For MgHg2Te2S (Imm2), the mean nearest-neighbour distance is to be brought to 2.6657 Å, within 0.0005 Å, by choice of strain along [100] under uniaxial stress. Each run is a calculation with PBEsol in VASP. The set of settings for which results can be obtained is limited to -1, 0, +1 and +2 %.

A first calculation at 0 % returns 2.6594 Å. The current result is too low. It is known that stretching a crystal usually moves its atoms apart. The search therefore moves to +2 %, which yields 2.6657 Å. The tolerance is met, so no further run is needed.